### Target Debye temperature: a search over crystals of space group Pmma

The aim is to find, among 15 crystals of space group Pmma, one with a Debye temperature of 259 K (tolerance 20 K). Each candidate is calculated in turn with PBEsol in the unnamed plane-wave code. The table lists the mean nearest-neighbour distance of each candidate, taken from earlier calculations.

```
candidate,mean nearest-neighbour distance (Å)
ZrTaN2,2.2243
SrCa,3.9746
IrW,2.7122
CoW,2.5704
TaNbN2,2.1919
ZrTaV4,2.6233
TaNbP2,2.5155
SrCaGe2O6,2.0320
RuW,2.6734
AlCuPd2,2.5634
VCrB4,1.8905
VWB4,1.9265
TaNbPd2,2.6838
In3Ru2Pb,2.7475
TaMoN2,2.1701
```

For crystals of space group Pmma, earlier results mostly pair a larger mean nearest-neighbour distance with a lower Debye temperature, and this guides the search.

Starting with CoW, the Debye temperature comes out as 376 K. Too high. Next is In3Ru2Pb, with the larger mean nearest-neighbour distance of 2.7475 Å, giving 277 K. That is within tolerance. This crystal is the one looked for, and the search ends.